## Matching a target minimum direct gap within crystals of space group P6_3/mmc that contain nitrogen

We calculate the minimum direct gap of 11 crystals of space group P6_3/mmc that contain nitrogen one by one with PBEsol in the unnamed plane-wave code until one reaches 3.925 eV within 0.090 eV. The candidates and their mean nearest-neighbour distances, known from earlier calculations, appear in the table.

```
candidate,mean nearest-neighbour distance (Å)
Hf2SN2,2.238
AlN,1.906
Zr2SN2,2.256
ZnWN2,2.128
MgWN2,2.124
YN,2.303
ZnMoN2,2.120
ScN,2.131
MgCN2,1.471
Mg3N2,2.070
MgMoN2,2.117
```

For crystals of space group P6_3/mmc that contain nitrogen, earlier results show that the minimum direct gap mostly falls as the mean nearest-neighbour distance rises, with a larger mean nearest-neighbour distance giving a smaller minimum direct gap. This steers the search. We start with ScN, which gives 1.057 eV. The result is too low, so we move to a crystal with a smaller mean nearest-neighbour distance: MgCN2, with 1.471 Å. It gives 3.942 eV. The result identifies this crystal as the one sought, which completes the search.